LDA calculations in VASP are used to find the pressure at which TiAlBi2O6 (I4/m) has a volume per atom of 10.819 Å³, to within 0.030 Å³. Calculations can be done at 0, 3, 6 and 12 GPa only.

Run 1 at 3 GPa yields 10.945 Å³. So far the result is too high. Because pressure lowers the volume per atom, the search moves to 6 GPa. The result there is 10.803 Å³. This is within the tolerance, so the search ends.